For BaZrAl2O6 (R32), we searched for the pressure at which the mean nearest-neighbour distance equals 1.992 Å to within 0.001 Å, using PBEsol as implemented in GPAW. The setting can take only the values 0, 1.5, 3 and 4.5 GPa, and no other values were available for the calculations.

The search begins at 0 GPa, with a result of 1.997 Å. At this point the value is too high. It is known that pressure usually brings the atoms closer together. Following this, we chose 1.5 GPa, which gives 1.992 Å. This value is close enough to the target of 1.992 Å, and no further runs are needed.